# Finding the pressure at which BaSrCoNiO5 (Pmmm) reaches a set volume per atom

The task is to find the pressure at which BaSrCoNiO5 (Pmmm) has a volume per atom of 12.825 Å³, to within 0.040 Å³. I use PBE in Quantum ESPRESSO for the runs. The available settings are 0, 2, 4, 6 and 8 GPa. I cannot run the calculation at any other value.

My first run is at 0 GPa and gives 13.065 Å³. So far the result has been too high. Pressure lowers the volume per atom, which is why I chose 2 GPa for the next run. The result was 12.851 Å³. That is within the tolerance, so the search stops here.